For ZnCdTe2 (R3m), the band gap depends on the shear strain between [1-100] and [11-20]. The aim is to find the setting that gives 1.440 eV within a tolerance of 0.005 eV, and HSE06@PBE calculations in GPAW are used for this. The geometries were taken from an earlier relaxation carried out with PBEsol. Only a limited set of settings is available for the calculations, namely 0, +1.12, +2.25 and +3.38 %.

A first run is made at 0 %, and a value of 1.537 eV is obtained. The value from the first run, made at a limiting setting, is too high. The search is thus confined to one side, and +1.12 % is tried next, giving 1.507 eV. If the last two points are joined by a straight line, the target is met at roughly +3.6 %. At +3.38 %, the nearest setting that can be used, the result is 1.440 eV. The result agrees with the target within the tolerance, so the search is stopped after three runs.